**Tuning the density of BaZrNi10 (P6/mmm) by biaxial strain in the (0001) plane**

To find out which biaxial strain in the (0001) plane brought the density of BaZrNi10 (P6/mmm) to 8.31 g/cm³ (within 0.02 g/cm³), I did a series of calculations in Quantum ESPRESSO with PBE. The set of settings open to calculation was -2, -1, 0, +1 and +2 %, and nothing else.

At -1 %, the first result was 8.21 g/cm³.

With the result too low, I used the fact that stretching a crystal usually lowers its density to pick the side of the next step. -2 % gave 8.32 g/cm³.

The result was within the tolerance, which ended the search after two runs.